Searching among crystals of space group I4_1/amd for a given minimum direct gap

Our search covers 10 crystals of space group I4_1/amd. The target is a minimum direct gap of 6.0 eV with a tolerance of 0.2 eV. Each step is one calculation with LDA in GPAW. We start from values found in earlier calculations. The following table gives the mean nearest-neighbour distance for each candidate.

```
candidate  mean nearest-neighbour distance (Å)
LuNbO4                                   1.875
GeO2                                     1.870
LiGaO2                                   1.976
SiGe2                                    2.390
LiInO2                                   2.149
LuAsO4                                   1.785
LuPO4                                    1.658
LiAlO2                                   1.889
ZrSiO4                                   1.707
NaBiS2                                   2.778
```

We can make use of earlier results for crystals of space group I4_1/amd. In those, the mean nearest-neighbour distance and the minimum direct gap mostly move in opposite directions, so a larger mean nearest-neighbour distance points to a smaller minimum direct gap.

First in line is LuAsO4. The calculated minimum direct gap is 3.8 eV. The value is below the target. We therefore choose LuPO4, which has a smaller mean nearest-neighbour distance of 1.658 Å, and obtain 6.1 eV. This crystal meets the target of 6.0 eV. The search took two runs.